# Share of Ba replaced by Sr required for a target lattice parameter b of Ba3Zr2SnO9 (Cmmm)

At which share of Ba replaced by Sr does the lattice parameter b of Ba3Zr2SnO9 (Cmmm) reach 17.819 Å, within 0.010 Å? Calculations with PBE in the unnamed code answer this. The choice of setting is restricted to 0, 33.3, 66.7 and 100 %.

First run: 100 %, with 17.579 Å.

Since the first run, at an extreme setting, came out too low, only the settings on one side remain. Setting 66.7 % follows and gives 17.665 Å.

A straight line through the last two runs reaches the target at about 7 %. The nearest available setting, 0 %, gives 17.824 Å.

The result is within the tolerance, so the search stops here, after three runs.